**Setting the density of Hf3SnO8 (P-4m2) by varying the pressure**

We search for the pressure that sets the density of Hf3SnO8 (P-4m2) to 9.945 g/cm³ within 0.010 g/cm³. Each run uses PBEsol in VASP 6.6.1. Calculations are available only at 0, 2, 4 and 6 GPa.

We begin with 0 GPa, which gives 9.846 g/cm³. The result to date is too low. The next step follows from the fact that pressure raises the density. Setting 2 GPa gives 9.947 g/cm³. The target, 9.945 g/cm³, is thus met within the tolerance. In total the search took two runs.